## Picking one of the crystals that contain yttrium by its electronic permittivity

Among 12 crystals that contain yttrium, which one comes to an electronic permittivity of 6.7, within 0.2? To find out, PBE calculations are run in Quantum ESPRESSO, one crystal at a time. The table below collects the band gap for every candidate, as found in earlier calculations.

```
candidate          band gap (eV)
YScInN3 (P3m1)             1.211
YHSe (P-6m2)               1.540
YAlGaN3 (Cm)               2.431
Ba2YTaO6 (Fm-3m)           3.458
YAl3N4 (Cmmm)              1.784
YAlN2 (R3m)                1.772
YTaO4 (P2/c)               4.085
YAgO2 (P6_3/mmc)           2.486
Y2ScInN4 (C2/m)            0.971
YScAlInN4 (Pmm2)           1.388
Cs2NaYCl6 (Fm-3m)          5.102
Y3InN4 (C2/m)              1.075
```

Among crystals that contain yttrium, a larger band gap has mostly gone with a lower electronic permittivity in earlier results. The search uses this to pick candidates. The first candidate is YAlGaN3, with an electronic permittivity of 5.9. That is below the target, so the next candidate has a smaller band gap: YAl3N4, at 1.784 eV. It gives 6.8. So this crystal meets the target 6.7, and no further candidates need to be checked.